Problem: at which biaxial strain in the (001) plane does the density of YGaN2 (P-4m2) reach 5.364 g/cm³, to within 0.009 g/cm³? This is answered by calculations with r2SCAN in GPAW. Restrict the search to -3, -2, -1 and 0 %, since these are the only settings at which runs can be carried out.

The first run, at −2 %, gives 5.340 g/cm³. At present the value is too low. It is known that stretching a crystal usually lowers its density, so the search moves to −3 %. This gives 5.387 g/cm³. No setting meets the tolerance. The neighbouring settings −3 % and −2 % give results either side of the target of 5.364 g/cm³, but neither lies close enough. The nearer is −3 %, with 5.387 g/cm³, and a straight line between the two results reaches 5.364 g/cm³ at about −2.5 %.